Adjusting strain along [001] under uniaxial stress to reach a set minimum direct gap for NaLiCu2Se2 (P4mm)

The strain along [001] under uniaxial stress is sought at which NaLiCu2Se2 (P4mm) has a minimum direct gap of 0.96 eV (tolerance 0.01 eV). Runs are done with r2SCAN in VASP 6.6.1. Prior to these calculations, all structures had been relaxed with PBEsol. Only -3, -1.5, 0, +1.5 and +3 % are available as settings for the runs.

At 0 %, the first calculation yields 0.90 eV.

Too low. With one point the trend is unknown, so +3 % is tried next, giving 0.85 eV.

Fitting a straight line to the last two results puts the target near -3.6 %. A run at -3 %, the nearest available setting, yields 0.96 eV.

This agrees with the target within tolerance, which ends the search.

The following table records each of the runs above in the sequence in which they were made.

```
strain (%)  minimum direct gap (eV)
0                              0.90
3                              0.85
-3                             0.96
```